Finding the biaxial strain in the (001) plane that gives CdTe (zinc blende) a chosen mean nearest-neighbour distance

For CdTe (zinc blende), the task is to find the biaxial strain in the (001) plane at which the mean nearest-neighbour distance equals 2.8406 Å to within 0.0010 Å. The runs below are r2SCAN calculations done in GPAW. The runs can only be made at the following settings: -2.4, -1.2, 0, +1.2 and +2.4 %.

The first run, at 0 %, gives 2.8331 Å. We know that stretching a crystal usually moves its atoms apart. With the current value too low, this points to +2.4 % as the next setting, which gives 2.8484 Å. A straight line through the last two runs reaches the target at about +1.2 %. The nearest available setting is +1.2 %, which gives 2.8407 Å. That is close enough to 2.8406 Å, and no further runs are needed.

The runs discussed above are gathered in the following table, listed in the order they were carried out.

```
strain (%)	mean nearest-neighbour distance (Å)
0	2.8331
2.4	2.8484
1.2	2.8407
```